The aim is to find the pressure that brings the volume per atom of Ca2TaBiO6 (I4/m) to 13.345 Å³, within 0.030 Å³. We answer this with LDA in the unnamed plane-wave code. The available settings are limited to 0, 2, 4 and 8 GPa.

We start at 0 GPa and obtain 13.532 Å³. The current value is too high. Since pressure lowers the volume per atom, the next run uses 4 GPa and gives 13.188 Å³. From a straight line through the two most recent runs, the target lies at roughly 2.2 GPa. At 2 GPa, the closest available setting, we find 13.355 Å³. The result meets the target of 13.345 Å³ within the tolerance, so the search stops after three runs.

All runs from the procedure above appear in the following table in the order we carried them out.

| pressure (GPa) | volume per atom (Å³) |
|---|---|
| 0 | 13.532 |
| 4 | 13.188 |
| 2 | 13.355 |